We search 13 films with (110) faces for a minimum direct gap of 1.34 eV, within 0.08 eV. One candidate is calculated at a time, with PBE in VASP.

Earlier calculations provide the mean nearest-neighbour distance for all candidates, as listed here.

\begin{tabular}{lrrr}
\hline
candidate & crystal structure & film & mean nearest-neighbour distance (Å) \\
\hline
Ba2AgSb(110) & Heusler & 14.8 Å & 3.5513 \\
Mg2ZnCdO4(110) & P4mm & 4.4 Å & 2.0994 \\
SiSe2(110) & I-42d & 8.0 Å & 2.2304 \\
GaAs(110) & zinc blende & 6.1 Å & 2.4785 \\
Li3Sb(110) & Fm-3m & 4.6 Å & 2.6508 \\
NaLiCl2(110) & – & 8 Å, Li at the surface & 2.5291 \\
MgSiN2(110) & I-42d & 8.2 Å & 1.7993 \\
CdTe(110) & zinc blende & 9.3 Å & 2.8157 \\
MgZnO2(110) & P4/mmm & 4.3 Å & 2.1262 \\
InCuTe2(110) & I-42d & 4.5 Å & 2.6081 \\
AlAs(110) & zinc blende & 4.1 Å & 2.4137 \\
PbSe(110) & rock salt & 13.1 Å & 2.9072 \\
BaTe(110) & rock salt & 7.5 Å & 3.4843 \\
\hline
\end{tabular}

Earlier results for films with (110) faces show that those with a larger mean nearest-neighbour distance mostly have a smaller minimum direct gap. This guides the choice. First candidate: AlAs(110). Result: 2.12 eV. Too high. We pick a candidate with a larger mean nearest-neighbour distance, CdTe(110) (2.8157 Å). The result is 1.37 eV. This is the crystal the search looked for.